**Tuning the band gap of AlGa3O6 (Cm) by biaxial strain in the (001) plane**

The question addressed here is what biaxial strain in the (001) plane gives AlGa3O6 (Cm) a band gap of 4.57 eV, allowing a deviation of 0.01 eV. It is answered by calculations with HSE06@PBE in GPAW 26.7.0. All calculations start from structures relaxed with PBEsol. Results can be obtained at -0.75, 0, +0.75 and +1.5 %, but not at intermediate or further settings.

The search begins at +0.75 %, where the result is 4.41 eV. The result lies too low, and one run alone does not indicate the direction of change. A second calculation at +1.5 % yields 4.30 eV. The last two runs, joined by a straight line, point to approximately -0.34 %. At 0 %, the closest available setting, the value is 4.49 eV. According to a straight line through the last two values, the target should be met at roughly -0.63 %. The run at -0.75 %, the nearest setting available, gives 4.57 eV. As this lies within the tolerance around the target value, 4.57 eV, the search stops here after four runs.